At what biaxial strain in the (0001) plane does AlP (wurtzite) have a mean nearest-neighbour distance of 2.3668 Å, within 0.0010 Å? MACE-MPA-0 runs in MACE are used to find out. The available settings are -1, 0, +1 and +2 %, and nothing in between can be run.

At 0 %, the first result is 2.3803 Å. So far the result is too high, and stretching a crystal usually moves its atoms apart. That points to -1 %, which gives 2.3666 Å. Close enough to 2.3668 Å. The search stops after two runs.